Strain along [100] under uniaxial stress and the volume per atom of SiGe3O8 (C2)

Calculations with CHGNet 0.3.0 in the chgnet package are used to locate the strain along [100] under uniaxial stress at which the volume per atom of SiGe3O8 (C2) equals 15.337 Å³ to within 0.010 Å³. Runs are available only at 0, +1, +2 and +3 %.

A first calculation at 0 % yields 15.150 Å³.

The last result is too low. Given that stretching a crystal usually gives it more volume, the search continues with +2 %. The result there is 15.332 Å³. The result matches the target of 15.337 Å³ within the tolerance, so the search stops after two runs.